Using PET-OMat-S+D3(BJ) in UPET, we calculate the shear modulus of 10 crystals of space group Cm one at a time until one reaches 19 GPa, within 1 GPa. From earlier calculations, the mean nearest-neighbour distance of each candidate is already known, and the values are listed below.

| candidate | mean nearest-neighbour distance (Å) |
|---|---|
| MgCd5SeS5 | 2.516 |
| GaIn4Sb2P3 | 2.541 |
| Al2AsP | 2.384 |
| ScSb3Te2Se4 | 2.812 |
| Ga2AsP | 2.383 |
| In2AsP | 2.576 |
| TiPtSnSe6 | 2.555 |
| Mo3TeSeS4 | 2.443 |
| In4B3P7 | 2.156 |
| InBi2SbSe6 | 2.796 |

Since earlier results for crystals of space group Cm show that a larger mean nearest-neighbour distance mostly comes with a lower shear modulus, we choose the next candidate with this in mind.

For the first candidate, TiPtSnSe6, the calculation gives 24 GPa. That is too high, so the next candidate should have a larger mean nearest-neighbour distance: In2AsP, with 2.576 Å, which gives 28 GPa. The result for In2AsP does not follow the expected trend and lies further from the target. So the mean nearest-neighbour distance is not all that counts, and the search goes on. Since the result is above the target, we turn to a crystal with a larger mean nearest-neighbour distance, namely InBi2SbSe6 (2.796 Å). It gives 19 GPa. The search is thus finished after three runs, since this crystal is the one we set out to find.